We search 14 crystals of space group P4/nmm that contain bismuth for a volume per atom of 33.604 Å³, within 0.400 Å³, calculating one candidate at a time with PBEsol in the unnamed plane-wave code.

The mean atomic mass of each candidate is already known and listed below.

| candidate | mean atomic mass (u) |
|---|---|
| CuBiTeO | 104 |
| Bi | 209 |
| Lu2BiAs | 158 |
| La2BiN | 125 |
| LaFeBiO | 105 |
| LaCrBiO | 104 |
| In2BiN | 113 |
| CaZnBiF | 83 |
| Gd2BiN | 134 |
| LiMnBi2 | 120 |
| InBi | 162 |
| CaMgBiF | 73 |
| MgCuBi | 99 |
| CaHgBiF | 117 |

The choice of candidate follows a pattern seen earlier for crystals of space group P4/nmm that contain bismuth. Where the mean atomic mass is higher, the volume per atom is mostly larger as well.

First comes LiMnBi2, whose volume per atom is 22.859 Å³. The last value is too low. A higher mean atomic mass points to Bi, at 209 u, which gives 33.337 Å³. That settles the search: this crystal is the one wanted.